**Setting the share of Mg replaced by Ca to obtain a given lattice parameter c for Mg3CdI2N2 (Cmm2)**

The aim is to find the share of Mg replaced by Ca that brings the lattice parameter c of Mg3CdI2N2 (Cmm2) to 6.22 Å within 0.04 Å. We calculate this with PBEsol in VASP 6.6.1. We compute this quantity only at 0, 33.3, 66.7 and 100 %.

We start at 100 % and obtain 7.07 Å. Because the first run sits at an extreme setting and its value exceeds the target, every remaining candidate lies on one side. The next run uses 66.7 % and yields 6.69 Å. A linear estimate from the last two runs puts the target near 26 %, so we run at 33.3 %, the closest available setting, and obtain 6.61 Å. This moves toward the target without reaching it. A further step to 0 % gives 6.22 Å. The result meets the tolerance, and no further runs are needed.